Among 14 crystals that contain oxygen, the workflow searches for one with a density of 6.672 g/cm³ within 0.200 g/cm³. The density is obtained from HSE06 calculations in VASP 6.6.1, one candidate at a time. The candidates are listed below together with their mean atomic mass, which does not need to be calculated.

| candidate | structure | mean atomic mass (u) |
|---|---|---|
| Sr2ZrSnO6 | P4/mmm | 48 |
| SrGeO3 | cubic perovskite | 42 |
| Li3NbO4 | I-42m | 22 |
| GaInAg2O4 | P2/c | 58 |
| MgCdO2 | R3m | 42 |
| Sc2Ge2O7 | C2/m | 32 |
| Mg4SeO3 | Pm-3m | 28 |
| TaVBi2O8 | I-4m2 | 65 |
| Ca2LuRuO6 | C2/m | 45 |
| Be4S3O | P-43m | 19 |
| Mg4ZnSnO6 | P-3m1 | 31 |
| NbAlO4 | P2_12_12 | 31 |
| TaVBi2O8 | P2/c | 65 |
| Ba2TiSnO6 | Fm-3m | 54 |

The choice of candidates is guided by earlier results for crystals that contain oxygen: there, a higher mean atomic mass mostly comes with a higher density.

1. The first calculation is for Mg4ZnSnO6. Its density comes out as 5.046 g/cm³.
2. To bring the value up, the next candidate should have a higher mean atomic mass. The choice is Sr2ZrSnO6, at 48 u, which gives 5.794 g/cm³.
3. Since the value is too low, a candidate with a higher mean atomic mass is chosen next. This is GaInAg2O4, whose mean atomic mass is 58 u, and its result is 7.192 g/cm³.
4. By a straight line through the two latest results, the target lies near a mean atomic mass of 54 u. So next is Ba2TiSnO6, at 54 u: 6.718 g/cm³.

The search is complete after four runs, because this crystal matches the target within the tolerance.